The goal was to find, among 13 crystals of 5 elements, a crystal with a band gap of 1.169 eV, give or take 0.100 eV. Candidates were calculated one by one with r2SCAN in VASP 6.6.1. Below are the candidates together with their volume per atom, as found in earlier calculations.

| candidate | structure | volume per atom (Å³) |
|---|---|---|
| Al7InSb3As2P3 | Pm | 24.856 |
| Ga4In2Sb3AsP2 | P1 | 26.577 |
| Hf2Sn2Te3Se4S | P1 | 35.464 |
| YNbSiGeO8 | I-4m2 | 11.482 |
| KSrNbSbO6 | F-43m | 13.673 |
| BaSrZrTiO6 | Pmmm | 13.468 |
| Zn6Cd6Te2SeS9 | P31m | 24.178 |
| BaSrHfPbO6 | F-43m | 14.765 |
| Ba4Hf2TiSnO12 | I4/mmm | 13.952 |
| Ba2SrHf4SnO12 | I4/mmm | 14.131 |
| ZrHfSiSnO8 | I-4m2 | 11.993 |
| MgZnCdTeSe2 | Cmc2_1 | 27.833 |
| Al2GaIn4B3Sb10 | C2 | 27.661 |

For crystals of 5 elements, earlier results suggested that a larger volume per atom usually meant a smaller band gap, so the search followed that lead. Al2GaIn4B3Sb10 was calculated first. Its band gap came to 0.264 eV. The value was too low, pointing to a smaller volume per atom. The next candidate, Zn6Cd6Te2SeS9 with 24.178 Å³, gave 1.170 eV. This was the crystal in question, since its value lay within the tolerance of the target.